In this section I try to find which of 10 films that contain niobium has an ionisation energy of 6.0 eV to within 0.1 eV, calculating the ionisation energy of one candidate after another with r2SCAN in VASP.

From earlier calculations, the band gap is available for every candidate, as shown in the following table.

```
candidate       crystal structure    film  band gap (eV)
Nb2Cu3O8(001)                 P-1  17.3 Å            0.7
NaNbO3(11-20)                 R3c   8.2 Å            3.3
Sc2TaNbO8(001)               Immm   3.4 Å            2.6
NbAlO4(001)                  C2/m  18.5 Å            3.7
NbVO4(110)                 I4_1md   4.7 Å            0.8
TaNbAsP(010)                 Imm2   3.4 Å            0.2
Nb2O5(010)                   Pmmn  19.3 Å            1.6
LiNbO2(11-20)            P6_3/mmc   4.3 Å            0.2
TaNbO5(010)                P2_1/m   3.8 Å            3.2
NbBiO4(110)                Cmc2_1  11.3 Å            3.0
```

For films that contain niobium, earlier results indicate that a larger band gap usually goes together with a higher ionisation energy. This helped in deciding which candidate to try.

The search begins with NbBiO4(110), for which the calculation gives 6.7 eV.

The value is above the target, so the search moves to a candidate with a smaller band gap. This is Sc2TaNbO8(001), whose band gap is 2.6 eV, and it gives 6.6 eV.

Because the last result is too high, Nb2O5(010) was taken next, as its band gap of 1.6 eV is smaller, and the calculation gives 6.1 eV.

As this falls within the allowed deviation from 6.0 eV, this crystal is the one that was sought, and the search stopped here.